We want to find the biaxial strain in the (001) plane at which TaVO5 (Pmc2_1) has an effective electron mass of 1.64 mₑ, to within 0.01 mₑ. The calculations use LAK in VASP. Before these calculations, the crystal structures were relaxed with a different method, PBEsol. Calculations can be done at 0, +1.5, +3 and +4.5 % and at no other settings.

At 0 %, the first result is 1.89 mₑ. We started at the edge of the range and landed too high. From here the search can only go one way, so we try +3 %. This gives 1.68 mₑ.

That step went the right way but not far enough, so we go further, to +4.5 %. It gives 1.61 mₑ. So the search ends without a match. Between +3 % and +4.5 % the result crosses 1.64 mₑ, yet both results miss the tolerance. We report +4.5 %, which gives 1.61 mₑ, as the closest. A linear estimate puts the target at about +3.9 %.